A search over the pressure for the lattice parameter c of Nb2SiC (Pmmn)

The target is a lattice parameter c of 7.5786 Å for Nb2SiC (Pmmn), with a tolerance of 0.0070 Å, and the setting to be varied is the pressure. The calculations are done with PBE in CP2K. For this question, the available settings are 0, 3, 6 and 12 GPa. Runs at any setting in between cannot be made.

Starting at 0 GPa, the calculation returns 7.6477 Å. So far the value is too high. Since pressure usually shortens the lattice parameters, the next setting should lie on the side that corrects this, and 6 GPa was chosen. It gave 7.5750 Å. With this result the target of 7.5786 Å is met within the tolerance, and the search ends. Between the runs, an interpolation places the exact value of 7.5786 Å at about 5.70 GPa.